I want the strain along [0001] under uniaxial stress that brings the band gap of MnGeO3 (R-3) to 1.70 eV, within 0.01 eV, and I find it through r2SCAN calculations in GPAW. The available settings are -3.6, -2.4, -1.2 and 0 %. I cannot run the calculation at any other value.

My first run is at 0 % and gives 1.86 eV. Because the first run, at the end of the range, gave a value that was too high, I could only move in one direction. I chose -1.2 % and obtained 1.81 eV. From the last two runs, a linear estimate gives roughly -3.8 %. I use -3.6 %, as close as the settings allow, and get 1.70 eV. This result is close enough to the target of 1.70 eV, and I end the search after three runs.